Dependence of the volume per atom of HfSnSe4 (P-4m2) on pressure

Calculations with PBEsol in VASP were used to find the pressure at which HfSnSe4 (P-4m2) has a volume per atom of 23.92 Å³, within 0.03 Å³. No setting other than 0, 0.5, 1, 1.5 and 2 GPa is accessible to the calculations.

The starting point was 0 GPa, which gave 24.31 Å³. So far the result is too high. It is known that pressure lowers the volume per atom. The search therefore moves to 0.5 GPa. There the value is 24.12 Å³. Drawing a straight line through the last two results gives about 1.03 GPa for the target. The closest setting available, 1 GPa, gave 23.94 Å³. This meets the tolerance. In total, the search required three runs.